Control of minimum direct gap in Zn2GeSnO6 (R3) by biaxial strain in the (0001) plane

The aim is to find the biaxial strain in the (0001) plane at which Zn2GeSnO6 (R3) has a minimum direct gap of 3.46 eV, within 0.02 eV. The minimum direct gap is calculated with HSE06@PBE in GPAW 26.7.0. All calculations start from structures relaxed with r2SCAN. Calculations are available only at 0, +0.75, +1.5 and +2.25 %.

The first run, at 0 %, gives 3.83 eV. With the extreme setting already giving too high a value, only settings in one direction are left to test. Next is +0.75 %, with a result of 3.73 eV. A straight line through the last two runs reaches the target at about +2.77 %. The nearest available setting is +2.25 %, which gives 3.46 eV. With this result inside the tolerance, the search is complete after three runs.